The question is which strain along [110] under uniaxial stress brings the volume per atom of Si (diamond) to 20.54 Å³ within 0.02 Å³. It is answered by runs with PBEsol in VASP. The available settings are limited to 0, +1.5, +3 and +4.5 %.

The search begins at 0 %, which gives 20.07 Å³. So far the value is too low. It is known that stretching a crystal usually gives it more volume. This points to +3 % as the next setting. The result is 20.40 Å³. The linear estimate from the last two runs is about +4.3 %. The next run uses the nearest available setting, +4.5 %, and gives 20.54 Å³. This is within the tolerance. The search ends.